# The share of Al replaced by In that gives Al (fcc) a chosen mean nearest-neighbour distance

The question here is at which share of Al replaced by In the mean nearest-neighbour distance of Al (fcc) reaches 3.30 Å, within 0.03 Å. It is answered with PBE calculations in the unnamed code. For this question the available runs cover 0, 25, 50, 75 and 100 % only.

The opening run is made at 25 % and comes out at 3.01 Å.

Since the result is too low and one run cannot indicate the direction, 50 % is tried next, with the result 3.12 Å.

By a linear estimate from the last two runs, the target should lie near 91 %. Using the closest available setting, 100 %, gives 3.39 Å.

A linear estimate from the last two results puts the target near 83 %, so the next run is at 75 %, the closest setting available, and gives 3.28 Å.

With this the result falls inside the tolerance, so no further runs are needed.